## The maximum zone-centre phonon frequency without LO shift of crystals of four elements: locating a target value

Among 11 crystals of four elements, one is to be found whose maximum zone-centre phonon frequency without LO shift equals 651.1 cm⁻¹ within a tolerance of 20.0 cm⁻¹. The candidates are calculated one after another, with PBEsol in VASP. The table below lists the mean nearest-neighbour distance of the candidates, taken from earlier calculations.

| candidate | structure | mean nearest-neighbour distance (Å) |
|---|---|---|
| TaAg3Te2Se2 | Cmm2 | 2.572 |
| YSc2GaN4 | P2/m | 2.215 |
| Al2Ga2As3P | P-4m2 | 2.426 |
| ScAl2GaN4 | P-42m | 1.938 |
| ZrCdAu6Se6 | R3 | 2.516 |
| Li2TaSbO6 | R3 | 1.968 |
| CsLiTa2O6 | Fm-3m | 2.178 |
| Ba2LaTaO6 | C2/m | 2.178 |
| Sr2TiPbO6 | Fm-3m | 2.142 |
| CuBiPI | R3m | 2.696 |
| Sr2NiPtO6 | P-3m1 | 2.049 |

For crystals of four elements, earlier results indicate that the maximum zone-centre phonon frequency without LO shift is mostly lower where the mean nearest-neighbour distance is larger. This trend is used in choosing the next candidate.

The search is begun with CuBiPI, for which 271.3 cm⁻¹ is obtained. Since the result falls short of the target, the next candidate should have a smaller mean nearest-neighbour distance. YSc2GaN4 is chosen (2.215 Å), and 657.2 cm⁻¹ is obtained. This crystal is therefore the one sought, and the search is ended.